Here we search for the pressure that gives LaYO3 (P3m1) a volume per atom of 15.17 Å³, within 0.03 Å³. Each run is a calculation with PBE in CP2K. One practical point before we go on: calculations can be done only at 0, 1.5, 3 and 6 GPa.

We start at 0 GPa and get 15.34 Å³. The current result is too high. We can use what we know, namely that pressure lowers the volume per atom, to pick 1.5 GPa as the next setting. It gives 15.16 Å³. Good, that lies within the tolerance of the target value. The search ends here.